Finding the biaxial strain in the (001) plane that gives AlGa2P3 (I-4m2) a chosen mean nearest-neighbour distance

At which biaxial strain in the (001) plane does the mean nearest-neighbour distance of AlGa2P3 (I-4m2) reach 2.345 Å, to within 0.001 Å? We answer this with PBEsol calculations in VASP. Keep in mind that runs can be done only at -1.5, -0.75, 0, +0.75 and +1.5 %.

The search begins with a run at 0 %, which gives 2.358 Å.
The value so far is too high. Since stretching a crystal usually moves its atoms apart, the next run uses −0.75 %, which gives 2.352 Å.
A straight line through the last two runs reaches the target at about −1.62 %. The nearest available setting is −1.5 %, which gives 2.345 Å.
This is within the tolerance, so the search ends here.